Calculations with PBE in SIESTA are used to identify the share of As replaced by Sb that brings the lattice parameter a of AlInAsP (Pm) to 7.18 Å, within 0.02 Å. Only the settings 0, 25, 50, 75 and 100 % are accessible to calculation.

A first calculation is carried out at 100 % and returns 7.50 Å.

At the limit of the range the value obtained was higher than required. The search therefore moves inward to 75 %, for which the calculation gives 7.43 Å.

The direction of the last step was correct, but its size was insufficient, so a run at 50 %, beyond the previous setting, follows. It gives 7.36 Å.

Since the previous change was in the right direction but too small, the setting is advanced to 0 %, where the result is 7.19 Å.

The value falls within the accepted tolerance, which brings the search to an end after four runs.